Selecting from crystals that contain molybdenum by formation energy

The search covers 12 crystals that contain molybdenum. Sought: a formation energy of −0.2606 eV/atom within 0.0200 eV/atom, calculated with MACE-MPA-0 in MACE, one candidate per run. Known volume per atom per candidate, taken from previous calculations:

| candidate | volume per atom (Å³) |
|---|---|
| NbMo (Cmmm) | 16.785 |
| VW2Mo3C6 (P3m1) | 10.120 |
| ZrTiMoN3 (Pm) | 10.796 |
| TaAlMoC (P-6m2) | 13.839 |
| Nb2WMo2 (Fmm2) | 16.718 |
| W2Mo2Si5Ge3 (Amm2) | 14.213 |
| WMo3N4 (Fmm2) | 9.933 |
| TaMo (Cmmm) | 16.809 |
| WMoSi2Ge2 (Aem2) | 14.446 |
| Mo2Si3Ge (Amm2) | 13.978 |
| Al3Ru4Mo (I4/mmm) | 14.001 |
| Ta3Co7Mo3 (R3m) | 13.065 |

For crystals that contain molybdenum, volume per atom and formation energy have mostly risen together in earlier results: a larger volume per atom, a higher formation energy. Candidates are picked accordingly.

Starting with Mo2Si3Ge, the formation energy comes out as −0.4011 eV/atom. A larger volume per atom should raise the result. Candidate WMoSi2Ge2 (14.446 Å³) gives −0.2168 eV/atom. From a linear estimate the target lies at a volume per atom of about 14.335 Å³. W2Mo2Si5Ge3, with 14.213 Å³, comes nearest of those left and gives −0.2637 eV/atom. This crystal meets the target within tolerance, found after three runs. End of search.